This search determined the strain along [010] under uniaxial stress at which the volume per atom of AlBSbAs (Pmm2) equalled 20.690 Å³ within 0.010 Å³, using PBEsol in VASP 6.6.1. Calculations could be carried out only at 0, +0.5, +1 and +1.5 %.

The search began at +1.5 %, where the calculation gave 20.779 Å³. The value so far was too high. Since stretching a crystal usually gives it more volume, the next run used +1 %, which gave 20.725 Å³.

From the last two runs, a linear estimate placed the target at roughly +0.68 %. The nearest setting available was +0.5 %, which gave 20.667 Å³. Neither +0.5 % nor +1 % gave a result within the tolerance, although the two settings were neighbours and their results enclosed the target of 20.690 Å³. Of the two, +0.5 % was closer, with 20.667 Å³. The target would have been reached at about +0.70 % on a straight line between them.